## Picking, from crystals of four elements, a crystal with a chosen density

Suppose a density of 6.390 g/cm³ is required, within 0.200 g/cm³. Which of 13 crystals of four elements provides it? We calculate candidates one at a time, using VASP with r2SCAN.

We start from the mean atomic mass, which is known for all candidates:

| candidate | mean atomic mass (u) |
|---|---|
| AlInFe2Co4 (P4/nmm) | 61 |
| Sc2AlInN4 (I-4m2) | 36 |
| La2ScAlSe6 (Fm-3m) | 82 |
| Ga2BAs2P (Imm2) | 55 |
| Ca2TiSiO6 (Fm-3m) | 25 |
| Ni5IrWMo (Amm2) | 96 |
| In8Te6SeS (Cmm2) | 112 |
| YSc2AlN4 (Cm) | 33 |
| ZnCdSn2As4 (I-4) | 89 |
| TiTaPb2O6 (P4/mmm) | 74 |
| CsLaSi2O6 (P4/mmm) | 42 |
| Al2Ga2SbAs3 (P3m1) | 67 |
| Ga3In2SbAs4 (Cm) | 86 |

To guide the choice, we use a trend from earlier results for crystals of four elements: those with a higher mean atomic mass mostly have a higher density.

To start, we take Ni5IrWMo, which gives 13.018 g/cm³. To bring the result down, the search picks a crystal with a lower mean atomic mass: Ca2TiSiO6 (25 u). It gives 4.093 g/cm³. The last two results, joined by a straight line, point to a mean atomic mass of about 43 u. Nearest among those left is CsLaSi2O6 (42 u), which yields 6.490 g/cm³. That result matches the target of 6.390 g/cm³, and the search stops after three runs.